## Finding a target minimum direct gap among crystals that contain magnesium

This entry searches 13 crystals that contain magnesium for a minimum direct gap of 1.564 eV, within 0.080 eV. Each candidate is calculated in turn with PBEsol in VASP 6.6.1.

Earlier calculations provide these values of the volume per atom:

<table>
<tr><th>candidate</th><th>volume per atom (Å³)</th></tr>
<tr><td>BaSrMgO3 (Imm2)</td><td>16.3</td></tr>
<tr><td>Mg2Zn3O5 (Cm)</td><td>11.9</td></tr>
<tr><td>Mg6Cd2Se3S5 (P3m1)</td><td>24.4</td></tr>
<tr><td>Mg2ZrHfO6 (Fm-3m)</td><td>13.3</td></tr>
<tr><td>Mg3ZnSe4 (P-6m2)</td><td>23.8</td></tr>
<tr><td>MgHgTe2 (P6_3mc)</td><td>34.0</td></tr>
<tr><td>Mg7Se6S (Imm2)</td><td>25.6</td></tr>
<tr><td>Mg2Cd3Te5 (I-4m2)</td><td>33.9</td></tr>
<tr><td>Mg2CdSnO4 (Imm2)</td><td>16.0</td></tr>
<tr><td>MgZnCd2Se4 (R3m)</td><td>26.2</td></tr>
<tr><td>Li2MgZrO4 (I-4m2)</td><td>9.8</td></tr>
<tr><td>Mg4Cd4Te7Se (P3m1)</td><td>33.0</td></tr>
<tr><td>Mg4ZrSi2SnN8 (P1)</td><td>12.3</td></tr>
</table>

Earlier results for crystals that contain magnesium show that a larger volume per atom mostly goes with a smaller minimum direct gap. This guides the choice of candidates.

1. The first run is for MgZnCd2Se4. Its minimum direct gap is 0.891 eV.
2. The value falls short. Moving to a smaller volume per atom, the next candidate is BaSrMgO3 (16.3 Å³). It gives 1.534 eV.

The search ends with this crystal, after two runs. Its result is within the tolerance.